The question is which of 10 crystals that contain bromine reaches a minimum direct gap of 4.20 eV to within 0.10 eV. Candidates are calculated one after another with PBE in VASP 6.6.1. The formation energy of each candidate is known from earlier calculations and is listed below.

| candidate | structure | formation energy (eV/atom) |
|---|---|---|
| Cs3Br2F | P-6m2 | -2.0515 |
| InBr | CsCl type | -0.7036 |
| CsBa2Br5 | I4/mcm | -2.1978 |
| Ag2BrCl | P4/mmm | -0.2470 |
| Mg2PBr | P3m1 | -0.9799 |
| Cs2AgSbBr6 | Fm-3m | -1.1793 |
| Na6BrCl5 | Cmmm | -1.7969 |
| CuBiBr4 | R-3m | -0.4254 |
| Zn4PTe2Br | Pmm2 | -0.4432 |
| KScBr4 | Cmmm | -1.7886 |

For crystals that contain bromine, previous results show that the minimum direct gap is mostly smaller where the formation energy is higher. The next candidate is chosen with this in mind. The search starts with CuBiBr4, which gives 0.74 eV. The result falls short of the target. The next candidate therefore has a lower formation energy: Cs3Br2F (-2.0515 eV/atom), which gives 4.24 eV. This crystal is therefore the one sought, and no further candidates are examined.